Matching a required mean nearest-neighbour distance within crystals of space group C2/m that contain sulfur

This section searches 11 crystals of space group C2/m that contain sulfur for a mean nearest-neighbour distance of 3.1252 Å ± 0.0200 Å. Calculations use PBEsol in VASP 6.6.1, one candidate at a time. Mean atomic mass of the candidates, known in advance:

| candidate | mean atomic mass (u) |
|---|---|
| V2NiS4 | 41 |
| Sc2S3 | 37 |
| Cd6Te3Se2S | 104 |
| Ba3Nb4Pb3S16 | 74 |
| Ti2FeSe2S2 | 53 |
| Cu2P2S7 | 38 |
| Pb5Te4S | 158 |
| Mg2ZnCdSe2S2 | 56 |
| MgS2 | 29 |
| LiCrS2 | 31 |
| Zn4SnSe4S | 73 |

For crystals of space group C2/m that contain sulfur, earlier results indicate that the mean nearest-neighbour distance is mostly larger where the mean atomic mass is higher. Candidates are selected accordingly.

Candidate 1: Mg2ZnCdSe2S2, result 2.5988 Å. The result falls short of the target. The next choice, Pb5Te4S, has a higher mean atomic mass of 158 u and gives 3.1385 Å. The result matches 3.1252 Å, so this crystal is the one sought. The search ends after two runs.